Objective: the thickness of a hydrogen-capped film with (111) faces at which C (diamond) has a band gap of 2.90 eV, to within 0.01 eV. Method: PBEsol as implemented in FLEUR. Calculations are available only at the following settings: 4.1, 8.2, 12.3 and 16.4 Å.

The first setting, 4.1 Å, yields 3.12 eV. With the first result, obtained at the end of the range, exceeding the target, the remaining candidates all lie on one side. 8.2 Å follows and yields 2.96 eV. Proceeding in the same direction to 12.3 Å gives 2.90 eV. This meets the target of 2.90 eV within tolerance, and the search stops.

The runs, in chronological order, are summarized in the following table.

```
thickness (Å)  band gap (eV)
4.1                     3.12
8.2                     2.96
12.3                    2.90
```